# Finding the biaxial strain in the (0001) plane that gives Ba2NF (P-3m1) a wanted effective hole mass

The aim is to find the biaxial strain in the (0001) plane at which Ba2NF (P-3m1) has an effective hole mass of 2.65 mₑ, to within 0.03 mₑ. Runs are made with PBE in SIESTA 5.4.2. The calculations are limited to 0, +1.5, +3 and +4.5 %, and no other settings are possible.

The first run, at +1.5 %, gives 2.50 mₑ. The value is below the target. With a single point the direction is not yet known, so we try 0 % next and get 2.28 mₑ.

The linear estimate from the last two runs is about +2.5 %. The nearest setting that can be used is +3 %. It gives 2.65 mₑ. This is within the tolerance, so the search stops here.